## Density across crystals of space group P2: finding a crystal with a set value

The task is to find, among 16 crystals of space group P2, a crystal whose density is 4.6 g/cm³ within 0.1 g/cm³. Each candidate is computed in turn with PBE in VASP 6.6.1. The mean atomic mass of each candidate is already known and listed below.

| candidate | mean atomic mass (u) |
|---|---|
| SiGePbO6 | 45 |
| ZrHf2TiO8 | 52 |
| HfTiVMoO8 | 42 |
| Li2ZnSiGeO6 | 25 |
| GePbCO6 | 43 |
| HfSiGeTe6 | 116 |
| YSc2AlN4 | 33 |
| Te5Se | 119 |
| ZrSn3O8 | 48 |
| Zr3WSi5Ge3 | 68 |
| LaYNb2O8 | 45 |
| HgCdTe2 | 142 |
| Zr2TiMoSi8 | 46 |
| CdCuW2O8 | 56 |
| AlAgMo2O8 | 38 |
| MgCuW2O8 | 49 |

For crystals of space group P2, a higher mean atomic mass mostly goes with a higher density, as earlier results show. We use this to choose.

Starting with MgCuW2O8, the calculation gives a density of 7.2 g/cm³. Too high, then. Next is Li2ZnSiGeO6, whose mean atomic mass of 25 u is lower, and it yields 3.0 g/cm³. By a straight line through the two latest results, the target lies near a mean atomic mass of 34 u. Trying YSc2AlN4 (33 u) gives 4.6 g/cm³. This is the crystal we were looking for, so the search ends.